The band gap of SnO2 (P4_2/mnm) should come to 2.49 eV, within 0.02 eV. Runs with HSE06@PBE in GPAW 26.7.0 search for the biaxial strain in the (001) plane that gives it. Relaxation of the structures was done earlier with PBEsol, not with the method used here. Runs are possible only at 0, +1.2, +2.4 and +3.6 %.

First run at 0 %: 2.72 eV. Because the first run already sits at the end of the available range and its result is too high, the search continues on the one remaining side with +2.4 %, which yields 2.49 eV. The result is within tolerance, which ends the search after two runs.